Which of 10 crystals that contain indium has a density of 4.1 g/cm³, within 0.1 g/cm³? The density is calculated for one candidate at a time, with MS2 in GPAW.

The table below gives the mean atomic mass of each candidate, which is already known.

| candidate | mean atomic mass (u) |
|---|---|
| AlInAs2 (P-4m2) | 73 |
| InBP2 (P-4m2) | 47 |
| In3AsP2 (P3m1) | 80 |
| In2SbAs (P3m1) | 107 |
| InAlSb2 (P-4m2) | 96 |
| InPd (CsCl type) | 111 |
| Na2InAuP2 (P-4m2) | 70 |
| Na2InCuP2 (P-4m2) | 48 |
| Na2InAgP2 (P-4m2) | 55 |
| GaIn2AsP2 (Imm2) | 73 |

For crystals that contain indium, earlier results link the mean atomic mass and the density. A higher mean atomic mass mostly means a higher density. The choice of candidates follows this rule.

1. InAlSb2 is the first candidate. It gives 5.1 g/cm³.
2. Since the value is too high, we move to a lower mean atomic mass. The candidate is In3AsP2 (80 u), which gives 5.0 g/cm³.
3. The value exceeds the target. Na2InAuP2, whose mean atomic mass is lower at 70 u, is calculated next. It gives 5.6 g/cm³.
4. The result for Na2InAuP2 went the wrong way. The mean atomic mass is clearly not the only factor. The search goes on. Since the value is too high, we move to a lower mean atomic mass. The candidate is Na2InCuP2 (48 u), which gives 4.1 g/cm³.

This matches the target of 4.1 g/cm³. The search stops with this crystal.